The strain along [001] under uniaxial stress at which the volume per atom of MgCu2 (cubic Laves) attains 13.892 Å³, within 0.010 Å³, was located by means of PET-OMAD-S calculations in UPET 0.3.1. Runs are available at 0, +1.5, +3 and +4.5 % and at no other settings.

At +3 %, the initial run gave a value of 14.033 Å³. The current result was too high, and given that stretching a crystal usually gives it more volume, the appropriate next setting was +1.5 %. This run returned 13.960 Å³.

From a linear estimate through the last two runs, the target should be reached at roughly +0.1 %. At 0 %, the closest accessible setting, the value was 13.893 Å³. The result is within the tolerance, and no further runs were needed. In total the search took three runs.

The following table gathers every run mentioned in this section, arranged in the order in which each was made.

| strain (%) | volume per atom (Å³) |
|---|---|
| 3 | 14.033 |
| 1.5 | 13.960 |
| 0 | 13.893 |